We search for the strain along [0001] under uniaxial stress that brings the volume per atom of CoNiRuSi6 (P3m1) to 13.712 Å³, with a tolerance of 0.005 Å³. Each run uses PBE in VASP. Only the settings -2.25, -1.5, -0.75 and 0 % are available for runs.

At −1.5 %, the first calculation yields 13.676 Å³. So far the result is too low. We know that stretching a crystal usually gives it more volume. This points to 0 % as the next setting, which gives 13.744 Å³.

From the last two runs, a linear estimate gives roughly −0.71 %. The nearest setting is −0.75 %, with a result of 13.711 Å³. The deviation from the target of 13.712 Å³ is within the tolerance, so no further runs are needed.